## Crystals that contain indium screened for minimum direct gap

Among 10 crystals that contain indium, one with a minimum direct gap of 1.440 eV (tolerance 0.100 eV) is sought. Each candidate is calculated in turn at the HSE06@PBE level in GPAW 26.7.0. Geometry relaxation had been carried out with r2SCAN and was not repeated here.

The following table lists the candidates with their mean atomic masses, which are known beforehand.

| candidate | structure | mean atomic mass (u) |
|---|---|---|
| AlIn2Sb3 | I-4m2 | 104 |
| Al3Ga2InAs6 | Pm | 65 |
| Y2GaInN4 | Pm | 52 |
| In5As2P3 | C2 | 82 |
| InHO2 | Pmn2_1 | 37 |
| InAlN2 | C2/m | 42 |
| YAlGaInO6 | R3 | 40 |
| In2CdTe4 | I-4 | 122 |
| In2O3 | Ia-3 | 56 |
| InAgS2 | I-42d | 72 |

Earlier results for crystals that contain indium show that those with a higher mean atomic mass mostly have a smaller minimum direct gap. This guides the choice of candidates.

1. Starting with YAlGaInO6, the result is 4.562 eV.
2. Above target. Next is AlIn2Sb3, with a higher mean atomic mass (104 u). Result: 0.771 eV.
3. Since the value is below the target, In5As2P3 is chosen next for its lower mean atomic mass of 82 u. It yields 0.807 eV.
4. Below target. Next is InAgS2, with a lower mean atomic mass (72 u). Result: 1.421 eV.

The result matches the target, which identifies this crystal as the one sought and ends the search.